Selecting from crystals of space group P-4m2 by Debye temperature

The Debye temperature is to be 376.46 K, within 10.00 K, for one of 10 crystals of space group P-4m2. Candidates are calculated singly with PET-OMat-S, using UPET. From earlier calculations, the mean nearest-neighbour distances of the candidates are as follows.

| candidate | mean nearest-neighbour distance (Å) |
|---|---|
| In2SbAs | 2.7488 |
| Y2O3 | 2.2740 |
| MgHgSe2 | 2.6412 |
| Ge2SnPb | 2.7270 |
| NbFeN2 | 1.9360 |
| HfSnS4 | 2.5118 |
| ZrHfPd2Sn2 | 2.7561 |
| AlInP2 | 2.4418 |
| ScGa5N6 | 1.9869 |
| SiGeSn2 | 2.6519 |

We are guided by earlier results for crystals of space group P-4m2: where the mean nearest-neighbour distance is larger, the Debye temperature is mostly lower.

The first candidate is Ge2SnPb. Its Debye temperature comes out at 199.46 K. Too low. We therefore take Y2O3, whose mean nearest-neighbour distance is smaller (2.2740 Å), and obtain 458.83 K. A linear estimate from the last two results gives a mean nearest-neighbour distance of roughly 2.4179 Å. The closest remaining candidate is AlInP2, at 2.4418 Å, which gives 374.59 K. That is close enough to the target, so this crystal is the answer.